At which pressure does the band gap of CsPbBr3 (cubic perovskite) reach 1.85 eV, within 0.01 eV? Calculations with revPBE in PySCF answer this. The structures used here come from an earlier relaxation with PBE. Values are available at 0, 0.5, 1 and 2 GPa. Other settings have no entries.

The search begins at 0 GPa, with a result of 1.93 eV.
The first result, from an end setting, was too high. Settings on one side are all that is left. We try 0.5 GPa next. The result is 1.86 eV.
This is close enough to 1.85 eV. The search is complete.